### Strain along [100] under uniaxial stress as a control parameter for the uniaxial stress of TaVCN (Pmm2)

This section determines which strain along [100] under uniaxial stress brings the uniaxial stress of TaVCN (Pmm2) to 5.91 GPa within 1.00 GPa, using r2SCAN in the unnamed plane-wave code. Calculations are available only at -1.5, -0.75, +0.75 and +1.5 %.

A first calculation at +1.5 % yields 11.35 GPa. So far the value is too high. It is known that more stretching needs more tensile stress. The next run accordingly used +0.75 % and obtained 5.74 GPa. The result is close enough to 5.91 GPa to lie within the tolerance, so the search stops here.